How the share of Ga replaced by In sets the volume per atom of Al5Ga3Sb4As4 (Cm)

Our aim is a volume per atom of 26.56 Å³ for Al5Ga3Sb4As4 (Cm), within 0.10 Å³, by choosing the share of Ga replaced by In. We find the right setting through r2SCAN calculations done with the unnamed plane-wave code. Calculations can be run only at the settings 0, 33.3, 66.7 and 100 %.

The first run, at 66.7 %, gives 28.02 Å³. This is too high, and a single run does not tell us which way to go, so we make a second run at 100 %. It gives 28.75 Å³. By a linear estimate through the last two runs, the target lies near 0 %. The run at 0 %, the nearest available setting, gives 26.55 Å³. The result is within the tolerance of the target value, so no further runs are needed. In total the search took three runs.